At which biaxial strain in the (010) plane does Sn5Se7S3 (Cm) have a volume per atom of 25.74 Å³? A deviation of up to 0.05 Å³ is accepted. The search uses PBE+D3(BJ) calculations run in VASP. Only the settings 0, +0.8, +1.6 and +2.4 % are available for runs.

The search starts at 0 %. The result is 24.75 Å³.
Status: the value is too low. Known relation: stretching a crystal usually gives it more volume. Next setting: +1.6 %. Result: 25.39 Å³.
By a straight line through the last two points, the target lies near +2.47 %. +2.4 % is the nearest setting available. It yields 25.73 Å³.
The condition is fulfilled. No further runs are needed.